Selecting films with (110) faces that contain sulfur by minimum direct gap

Which of 11 films with (110) faces that contain sulfur has a minimum direct gap of 1.946 eV, within 0.070 eV? The minimum direct gap is calculated with PBEsol in GPAW 26.7.0, one candidate at a time. Earlier calculations give the mean nearest-neighbour distance of each candidate, listed below.

```
candidate	crystal structure	film	mean nearest-neighbour distance (Å)
SnSeS(110)	Imma	5.3 Å	2.5178
CaYAsS(110)	P4/mmm	8.5 Å	2.8105
Sn2SeS3(110)	Imm2	15.7 Å	2.5616
CaSO4(110)	F-43m	12.0 Å	1.6098
SnS2(110)	I-42d	7.8 Å	2.3409
SnS(110)	rock salt	12.2 Å	2.6471
CdS(110)	zinc blende	12.5 Å	2.4777
Cd3Te2S(110)	–	14 Å, S at the surface	2.6494
InAgS2(110)	I-42d	4.1 Å	2.4107
ZnS(110)	zinc blende	9.5 Å	2.2778
Zn5Se2S3(110)	–	10 Å, Se at the surface	2.3000
```

Earlier results for films with (110) faces that contain sulfur show that those with a larger mean nearest-neighbour distance mostly have a smaller minimum direct gap. This guides the choice of candidates.

The first candidate is CaYAsS(110), with a minimum direct gap of 0.337 eV. Too low. Next is InAgS2(110), whose mean nearest-neighbour distance is smaller at 2.4107 Å. Result: 2.136 eV. A linear estimate from the last two results points to a mean nearest-neighbour distance near 2.4529 Å. The closest remaining candidate is CdS(110), at 2.4777 Å, with 1.458 eV. With three runs completed, the results and the guiding rule narrow the mean nearest-neighbour distance of the wanted crystal to the range from 2.4107 Å to 2.4777 Å. The candidate list contains no untried crystal in this range, so the search ends here. The nearest result was 2.136 eV, for InAgS2(110).